## Searching point defects in crystals that contain silicon for a chosen maximum gap near the Fermi level

The search covers 12 point defects in crystals that contain silicon, looking for one with a maximum gap near the Fermi level of 1.08 eV, within 0.07 eV. Each candidate is calculated separately with PBE in VASP 6.6.1.

Earlier calculations supply one number per candidate, the distance to the site's neighbours:

```
candidate,crystal structure,defect,mean distance to neighbours (Å)
HfSiO4,I4_1/amd,"Sc-doped, cell of 36 atoms",2.2376
Si4SnC5,P3m1,5% B,1.9732
SiGe3N4O2,P1,"S-doped, cell of 30 atoms",2.2923
HfSiC2,P3m1,"As-doped, cell of 32 atoms",2.2412
Si3GeO8,P2/m,6.25% N,1.8283
Si5Ge,C2/m,"Sn-doped, cell of 24 atoms",2.5480
Si5GeN8,I-4,"Sb-doped, cell of 28 atoms",2.1214
SiC,P6_3mc,"Al-doped, cell of 48 atoms",1.9857
Si7Ge,C2/m,3.57% In,2.5637
Si3C5,P-43m,"N-doped, cell of 32 atoms",1.6411
Si7Ge3,C2,"In-doped, cell of 30 atoms",2.5624
ZnSiN2,P3m1,"Bi-doped, +1.2% biaxial strain in the (0001) plane, cell of 36 atoms",2.1593
```

Within point defects in crystals that contain silicon, earlier results link a larger distance to the site's neighbours to a smaller maximum gap near the Fermi level in most cases. That link steers the choice. The first candidate is Sn-doped Si5Ge, with a maximum gap near the Fermi level of 0.47 eV. The value falls short, which calls for a smaller distance to the site's neighbours. Next comes As-doped HfSiC2, with 2.2412 Å, and it yields 0.49 eV. That is too low, so the next candidate should have a smaller distance to the site's neighbours: Sb-doped Si5GeN8, at 2.1214 Å. It gives 1.29 eV. A straight-line estimate from the last two runs calls for a distance to the site's neighbours of around 2.1528 Å. Next comes Bi-doped ZnSiN2, the nearest remaining candidate at 2.1593 Å, which gives 1.09 eV. The value lies within the tolerance, which makes this crystal the answer to the search.